Matching the volume per atom of NiSi2 (fluorite) to a target value through the strain along [001] under uniaxial stress

Calculations with PBE in SIESTA are used to find the strain along [001] under uniaxial stress at which NiSi2 (fluorite) has a volume per atom of 13.48 Å³, to within 0.01 Å³. No settings other than -4.5, -3, -1.5 and 0 % were considered in the runs.

The search is started at 0 %, which gives 13.60 Å³.

It is known that stretching a crystal usually gives it more volume. As the current value is too high, -1.5 % is run next and gives 13.58 Å³.

The change was in the right direction but too small. A run further on, at -4.5 %, gives 13.48 Å³.

The target is thus met within the tolerance after three runs.